For Li4TaNb2BiO12 (R3), the strain along [0001] under uniaxial stress giving a density of 6.222 g/cm³ within 0.008 g/cm³ is located by calculations with PBEsol in the unnamed code. Calculations are available only at the following settings: -3, -1.5, 0, +1.5 and +3 %.

A first calculation at -1.5 % gives 6.184 g/cm³. It is known that stretching a crystal usually lowers its density. As the value was too low, the search moved to -3 %, and the result was 6.224 g/cm³. This meets the target within the tolerance. In total, two runs were needed.